I looked for the share of P replaced by N at which Al3Ga2InP6 (Cm) has a mean nearest-neighbour distance of 2.2173 Å, allowing 0.0200 Å either way, using SCAN in VASP 6.6.1. Please keep in mind that the runs are restricted to 0, 16.7, 66.7, 83.3 and 100 %.

The first run, at 83.3 %, gave 1.9694 Å. This value is too low. As one run does not show which way to go, I tried 66.7 % next, which gave 2.0195 Å.

The last two runs, joined by a straight line, suggest about 1 %. At 0 %, the nearest setting available, the result was 2.3709 Å. A linear estimate based on the last two runs gives about 29 %, so I took the nearest available setting, 16.7 %. It gave 2.2271 Å. As this is within the tolerance, no further runs were needed. The search took four runs in total.